Finding the pressure that gives Hf2TiO6 (I4/mmm) a chosen volume per atom

This section finds the pressure at which Hf2TiO6 (I4/mmm) has a volume per atom of 9.892 Å³, within 0.030 Å³. The runs use PBEsol in Quantum ESPRESSO. The calculations cover only the settings 0, 4, 8 and 16 GPa.

At 16 GPa, the first run gives 9.639 Å³. So far the value is too low. It is known that pressure lowers the volume per atom. The search therefore moves to 8 GPa, which gives 9.887 Å³. With 9.887 Å³ at 8 GPa, the target of 9.892 Å³ is reached.